We want the biaxial strain in the (0001) plane at which the mean nearest-neighbour distance of Ga2In2Se3S (P3m1) reaches 2.5454 Å, within 0.0020 Å, and we find it with PBE+D3(BJ) calculations in VASP. Here the calculations cover -2.4, -1.2, 0, +1.2 and +2.4 % and no other settings.

At 0 %, our first calculation gives 2.5355 Å. Right now we are too low. Here the physics helps: stretching a crystal usually moves its atoms apart. That points us to +1.2 %, which gives 2.5456 Å. This one lands close enough to 2.5454 Å, inside the tolerance, and the search ends.